Which of 9 crystals that contain bismuth has a volume per atom of 17.0 Å³, within 0.6 Å³? The candidates were calculated one at a time with HSE06 in the unnamed plane-wave code to answer this. Known values of the mean atomic mass for all candidates are collected in the following table.

```
candidate,structure,mean atomic mass (u)
SrBi2O6,P-31m,66.8
Gd2BiO2,I4/mmm,111.1
LaZnAuBi2,P3m1,163.8
Ga2In2Bi3As,Pmm2,133.9
Sc2BiSbS4,C2,68.6
InBi,P4/nmm,161.9
NbBiO4,I4_1/a,61.0
SrAgBiSe3,P2_1/m,106.9
CuBiO2,R-3m,76.1
```

For crystals that contain bismuth, previous results indicate that the volume per atom is mostly larger when the mean atomic mass is higher, and the search made use of this. The search begins with SrBi2O6, which gives a volume per atom of 15.9 Å³. As the result falls short of the target, CuBiO2, with a higher mean atomic mass of 76.1 u, is calculated next and gives 17.2 Å³. That matches 17.0 Å³ within the tolerance, so this crystal is the one being looked for.